Matching a wanted formation energy within crystals of space group C2/m: a computational search

We search 12 crystals of space group C2/m for one with a formation energy of -0.439 eV/atom (to within 0.100 eV/atom), calculating candidates one by one with PBE in VASP.

For all candidates, the mean atomic mass is known in advance:

| candidate | mean atomic mass (u) |
|---|---|
| CsRbLu2Se4 | 111 |
| CoMo2S4 | 54 |
| Co2Pd | 75 |
| TiIn6W | 115 |
| FeCo2Pt3 | 126 |
| RbYAg8 | 104 |
| Sc2AlGaN4 | 30 |
| Mg2Ti3O8 | 25 |
| Ca2ZrTeO6 | 39 |
| Nb4V2C3 | 57 |
| La8Co2Rh3C12 | 67 |
| Nb6CrAs4 | 83 |

Since earlier results for crystals of space group C2/m mostly pair a higher mean atomic mass with a higher formation energy, we choose candidates accordingly. Our first calculation, for Co2Pd, yields 0.082 eV/atom. The result is above the target. Next is Nb4V2C3, with a lower mean atomic mass of 57 u, giving -0.490 eV/atom. This crystal fits the search, and no further candidates need to be checked.